**Searching films that contain tungsten for a given density of states near the Fermi level**

We seek, among 10 films that contain tungsten, one with a density of states near the Fermi level of 0.69 states/eV per atom (tolerance 0.03 states/eV per atom). Candidates are calculated one by one with r2SCAN in VASP. For reference, earlier calculations provide the mean nearest-neighbour distance of every candidate:

```
candidate      crystal structure   film  mean nearest-neighbour distance (Å)
VWSi2Ge2(110)             P4/mmm  4.6 Å                                2.520
ZrWSi2(010)               Pmc2_1  5.0 Å                                2.497
Ta3WN4(100)                 Imm2  5.8 Å                                2.097
WMo(001)                    Imma  8.9 Å                                2.668
ReW2(001)                   Fmmm  6.6 Å                                2.652
WB2(10-10)              P6_3/mmc  7.6 Å                                1.890
WMo2(0001)             CdI2 type  8.2 Å                                2.583
W2B(101)                  I4/mcm  3.6 Å                                2.181
NbW4(110)                 I4/mmm  6.7 Å                                2.690
WAs(110)                  I4_1md  4.7 Å                                2.522
```

Earlier results suggest that, for films that contain tungsten, a larger mean nearest-neighbour distance usually comes with a higher density of states near the Fermi level, so we choose accordingly.

The calculation for ZrWSi2(010), taken first, gives 0.27 states/eV per atom. The result is too low, so a crystal with a larger mean nearest-neighbour distance comes next: NbW4(110), with a mean nearest-neighbour distance of 2.690 Å. It gives 0.92 states/eV per atom. A linear estimate from the last two results gives a mean nearest-neighbour distance of roughly 2.622 Å. The closest remaining candidate is ReW2(001), at 2.652 Å, which gives 0.91 states/eV per atom. Above target, so the next candidate has a smaller mean nearest-neighbour distance. This is VWSi2Ge2(110), at 2.520 Å, giving 0.68 states/eV per atom. We have found the crystal matching 0.69 states/eV per atom, after four runs.